Crystals of four elements: selection by volume per atom

Goal: a volume per atom of 15.2 Å³, within 0.2 Å³, among 10 crystals of four elements. Method PBE+U, program VASP 6.6.1, one crystal per run.

Known mean atomic mass for all candidates:

| candidate | mean atomic mass (u) |
|---|---|
| Li2ZrFeF8 (I-4) | 26.08 |
| DyCrTeO6 (P-31c) | 48.68 |
| V2AgPdF11 (P-1) | 35.01 |
| Ba3TaCrO7 (I4mm) | 63.08 |
| CaCrSi2O7 (Cmcm) | 23.66 |
| Ca2NiAsO6 (I4/m) | 30.98 |
| GdCo2SiC (Cmcm) | 63.04 |
| Ba7FePt2O12 (R32) | 72.70 |
| GaInCo2O5 (P6_3/mmc) | 42.49 |
| Eu2Er4Al2Si7 (C2/m) | 81.57 |

Among crystals of four elements, those with a higher mean atomic mass have mostly had a larger volume per atom in earlier results, so the search uses mean atomic mass as a guide. Run 1, DyCrTeO6: volume per atom 12.7 Å³. This is too low, so the next candidate has a higher mean atomic mass: Ba3TaCrO7, with 63.08 u. It gives 15.1 Å³. This crystal fits. No further candidates checked.